I wanted to find out which of 8 crystals of two elements had a band gap of 14.04 eV, within 0.30 eV. The candidates were calculated one at a time with LC-ωPBE in VASP. The crystal structures used here had been relaxed beforehand with HSE06+D3. The following table lists the candidates with their mean atomic mass, which did not need to be calculated.

| candidate | mean atomic mass (u) |
|---|---|
| TiS3 (P2_1/m) | 36.01 |
| CF4 (C2/c) | 17.60 |
| SiF4 (C2/c) | 20.82 |
| GeF4 (C2/c) | 29.72 |
| CO2 (rutile) | 14.67 |
| SF6 (Im-3m) | 20.86 |
| SnF4 (C2/c) | 38.94 |
| PbF4 (C2/c) | 56.64 |

Among crystals of two elements, a higher mean atomic mass had mostly come with a smaller band gap in earlier results, so this trend was followed when picking candidates.

For the first candidate, SnF4, the band gap was 10.54 eV. To bring the value up, a candidate with a lower mean atomic mass was needed. The choice was GeF4, at 29.72 u, and its result was 14.20 eV. This identified the crystal that had been sought, so no more candidates were checked.